# Identifying a crystal with a prescribed minimum direct gap among crystals that contain sulfur

The goal was to identify which of 12 crystals that contain sulfur has a minimum direct gap of 2.0 eV to within 0.1 eV. For this purpose, the minimum direct gap was calculated with PBE0 in the unnamed plane-wave code, one candidate after another. The structures entering the calculations were taken from an earlier relaxation with PBEsol.

The mean atomic mass of each candidate is already known and is listed in the following table.

<table>
<tr><th>candidate</th><th>mean atomic mass (u)</th></tr>
<tr><td>Sn3Pb3SeS5 (Cm)</td><td>101.4</td></tr>
<tr><td>ZrSO (P4/nmm)</td><td>46.4</td></tr>
<tr><td>AgSbS2 (R3m)</td><td>73.4</td></tr>
<tr><td>ZnS (NiAs type)</td><td>48.7</td></tr>
<tr><td>ZnCd2HgS4 (Cm)</td><td>77.4</td></tr>
<tr><td>TiZnCu2S4 (Pmn2_1)</td><td>46.1</td></tr>
<tr><td>Pb5Te2Se2S (R3m)</td><td>148.1</td></tr>
<tr><td>ZnS (P6_3mc)</td><td>48.7</td></tr>
<tr><td>ZnS (zinc blende)</td><td>48.7</td></tr>
<tr><td>Zn5Te3S2 (R3m)</td><td>77.4</td></tr>
<tr><td>Mg2SeS (P-4m2)</td><td>39.9</td></tr>
<tr><td>ScAgS2 (R3m)</td><td>54.2</td></tr>
</table>

For crystals that contain sulfur, a higher mean atomic mass has mostly been found alongside a smaller minimum direct gap in earlier results, which informed the order in which candidates were examined.

The initial calculation, for ZnS (NiAs type), gives 3.8 eV.

The value exceeds the target, and we therefore selected Sn3Pb3SeS5, whose mean atomic mass of 101.4 u is higher. Its calculation gives 0.7 eV.

As the value lies below the target, the search continued with AgSbS2, which has a lower mean atomic mass of 73.4 u and gives 2.2 eV.

As the value lies above the target, the search continued with ZnCd2HgS4, which has a higher mean atomic mass of 77.4 u and gives 2.1 eV.

This candidate is accordingly the crystal in question, which brought the search to an end.